I looked for the shear strain between [110] and [001] that gives Ir (fcc) a mean nearest-neighbour distance of 2.6725 Å, allowing 0.0020 Å either way. The calculations use MEAM in LAMMPS 22 Jul 2025. The available runs cover 0, +1.5, +3 and +4.5 % and nothing in between.

Starting at 0 %, I obtain 2.7153 Å.

My first run used a setting at one end of the available range, and the value came out too high. That left only the settings on one side. I ran +3 % next, and it gave 2.6866 Å.

From a straight line through the last two runs I expect the target near +4.5 %, so I go to +4.5 %, the closest available. The result is 2.6723 Å.

That is within the tolerance, so I ended the search here after three runs.